Among 9 crystals that contain silver, we want one whose maximum zone-centre phonon frequency without LO shift is 505.6 cm⁻¹, within 10.0 cm⁻¹. The maximum zone-centre phonon frequency without LO shift comes from PBE+D3(BJ) calculations in SIESTA 5.4.2, one crystal at a time. For each candidate, the mean nearest-neighbour distance is known from earlier work. Here are the values.

```
candidate  structure  mean nearest-neighbour distance (Å)
Mg3Ag2Se4      P-43m                                 2.65
CuAg2Br3       P-3m1                                 2.77
Mg3Ag2S4       P-43m                                 2.54
Mg3Ag2Te4      P-43m                                 2.81
KAgSnF6        F-43m                                 2.19
KAgSiF6        F-43m                                 1.94
LiAgCl2         R-3m                                 2.61
KAgGeF6        F-43m                                 2.05
Ag2Bi2SO3       Imm2                                 2.35
```

Among crystals that contain silver, the maximum zone-centre phonon frequency without LO shift is mostly lower where the mean nearest-neighbour distance is larger. This is known from earlier results. We choose candidates with it in mind.

The first candidate is LiAgCl2. The calculation gives 295.1 cm⁻¹. This is too low. So we pick a crystal with a smaller mean nearest-neighbour distance: KAgSnF6, with 2.19 Å. It gives 512.3 cm⁻¹. This is the crystal we were looking for.